Searching among crystals of space group P2_1 that contain oxygen for a chosen band gap

Among 8 crystals of space group P2_1 that contain oxygen, the aim is to find one with a band gap of 3.86 eV, within 0.10 eV. The band gap is calculated with LDA in SIESTA, one candidate at a time. Before these calculations, all structures had been relaxed with PBEsol. The table below lists the candidates together with their mean atomic mass, which is already known.

```
candidate  mean atomic mass (u)
HfTiO4                     48.4
AlPO4                      20.3
YNbO4                      41.0
SiGeN2O                    28.9
AlNO4                      17.5
TaAlO4                     45.3
ScTaO4                     48.3
YTaO4                      55.6
```

In crystals of space group P2_1 that contain oxygen, the band gap and the mean atomic mass have mostly varied in opposite directions in earlier results. The search relies on this tendency when choosing candidates.

The search starts with TaAlO4, which gives 2.82 eV. Too low a value calls for a lower mean atomic mass. The candidate SiGeN2O, with 28.9 u, is calculated next and gives 3.85 eV. This is the crystal that was looked for. No further candidate needs to be examined.